At what share of P replaced by As does the effective electron mass of LiZnP (half-Heusler) reach 0.044 mₑ, within 0.008 mₑ? Calculations with PBE in CP2K answer this. Calculations can be done for 0, 25, 50, 75 and 100 % and for no other setting.

A first calculation at 75 % gives 0.062 mₑ. That is too high. One run does not show which way to go, so we try 100 %. This gives 0.041 mₑ. That is within the tolerance, so no further run is needed. Total: two runs. An interpolation between runs puts exactly 0.044 mₑ at about 96.4 %.